We have 11 point defects in crystals that contain antimony and want one with a change in volume per atom of −2.97 %, give or take 0.40 %. Each candidate gets its own PBE calculation in ABINIT.

Earlier calculations already give the distance to the site's neighbours of each candidate, listed below.

```json
[
  {"candidate": "AlSb", "crystal structure": "I-4m2", "defect": "25% Sn, −1.5% biaxial strain in the (001) plane", "mean distance to neighbours (Å)": 2.90},
  {"candidate": "In2SbP", "crystal structure": "R3m", "defect": "25% S", "mean distance to neighbours (Å)": 2.75},
  {"candidate": "In4SbAsP2", "crystal structure": "R3m", "defect": "25% Sn", "mean distance to neighbours (Å)": 2.72},
  {"candidate": "GaSb", "crystal structure": "zinc blende", "defect": "25% Si", "mean distance to neighbours (Å)": 2.68},
  {"candidate": "AlGa3Sb3P", "crystal structure": "Cm", "defect": "16.7% Ge", "mean distance to neighbours (Å)": 2.66},
  {"candidate": "In2SbAs", "crystal structure": "P3m1", "defect": "25% Zn", "mean distance to neighbours (Å)": 2.62},
  {"candidate": "In4SbP2N", "crystal structure": "Pmm2", "defect": "25% Sn", "mean distance to neighbours (Å)": 2.31},
  {"candidate": "AlB2SbP2", "crystal structure": "P3m1", "defect": "Ge-doped, cell of 24 atoms", "mean distance to neighbours (Å)": 2.11},
  {"candidate": "Ga8Sb3As2P3", "crystal structure": "Pm", "defect": "Sn-doped, cell of 32 atoms", "mean distance to neighbours (Å)": 2.64},
  {"candidate": "Al3SbAs2", "crystal structure": "P3m1", "defect": "16.7% Be", "mean distance to neighbours (Å)": 2.38},
  {"candidate": "InSb", "crystal structure": "wurtzite", "defect": "25% Pb", "mean distance to neighbours (Å)": 3.03}
]
```

The search draws on a trend in earlier results for point defects in crystals that contain antimony. Those with a larger distance to the site's neighbours mostly show a larger change in volume per atom.

We begin with In4SbAsP2 with 25% Sn, which gives 2.68 %. Since the value lies above the target, we choose In4SbP2N with 25% Sn for its smaller distance to the site's neighbours, 2.31 Å. Its result is 1.18 %. Too high. We turn to Ge-doped AlB2SbP2, whose distance to the site's neighbours is smaller at 2.11 Å, and obtain −2.75 %. The result meets the target of −2.97 %, so this crystal is the answer.